# Search over the pressure for a target lattice parameter c of PbClF (P4/nmm)

Using PBEsol in CP2K 2026.2, we searched for the pressure at which the lattice parameter c of PbClF (P4/nmm) came to 7.12 Å, within 0.01 Å. The only settings at which runs could be carried out were 0, 2, 4 and 6 GPa.

The first run, at 4 GPa, gave 7.05 Å. At this point the value was too low. From physics, pressure usually shortens the lattice parameters. Following this, 2 GPa was run next and gave 7.12 Å. As this was close enough to 7.12 Å, the search was finished.